Calculations with r2SCAN+D3(BJ) in the unnamed code are used to identify the biaxial strain in the (100) plane that brings the density of HfTaSi2O8 (C2/m) to 6.26 g/cm³, within 0.01 g/cm³. The set of permitted settings comprises -2.25, -1.5, -0.75 and 0 % and nothing beyond these.

A first calculation is carried out at 0 % and returns 6.18 g/cm³. It is known that stretching a crystal usually lowers its density. As the value at this stage is too low, the search proceeds to -1.5 %, which gives 6.26 g/cm³. With this result the target of 6.26 g/cm³ is met within the tolerance, and the search is complete.